**Target maximum atomic spin moment: a search over crystals that contain boron**

This section looks for a maximum atomic spin moment of 0.652 μB among 9 crystals that contain boron, with a tolerance of 0.070 μB. Calculations use WC in SIESTA and are done one by one. Relaxation of the structures was done earlier with PBEsol, not with the method used here.

The following table gives the density of states near the Fermi level of every candidate. The values come from earlier calculations.

| candidate | structure | DOS within 0.2 eV of the Fermi level (states/eV per atom) |
|---|---|---|
| MnCrB8 | P2/m | 0.2 |
| MnMoB8 | P2/m | 0.1 |
| Fe2CoNiB2 | Cm | 0.9 |
| Fe2CoPdB2 | Cm | 0.8 |
| MnFeB8 | P2/m | 0.2 |
| Fe2CoPtB2 | Cm | 0.8 |
| FeCo2NiB2 | Fmm2 | 1.0 |
| Fe2MoB4 | Immm | 0.5 |
| MnWB8 | P2/m | 0.1 |

For crystals that contain boron, a higher density of states near the Fermi level mostly goes with a larger maximum atomic spin moment. The choice of candidate follows this.

The search begins with Fe2CoPdB2. The calculated maximum atomic spin moment is 2.334 μB. Too high. Next is MnWB8, whose density of states near the Fermi level is lower at 0.1 states/eV per atom. The result is 0.627 μB. That is within the tolerance, so this crystal is the one sought. The search took two runs.